**Finding the strain along [110] under uniaxial stress that gives YInN2 (P4/mmm) a set transverse strain**

Task: find the strain along [110] under uniaxial stress at which the transverse strain of YInN2 (P4/mmm) reaches -0.223 % within 0.050 %, using PBE calculations in GPAW 26.7.0. The calculations can be run at -2, -1, +1 and +2 % and at no other setting.

First, at -1 %, the result is 0.265 %. The value is too high. Since a crystal that is stretched in one direction usually shrinks across it, the next setting is +2 %, which gives -0.487 %.

Drawing a straight line through the last two results gives roughly +0.9 %. The closest setting, +1 %, yields -0.251 %. This lies within the tolerance. Done after three runs.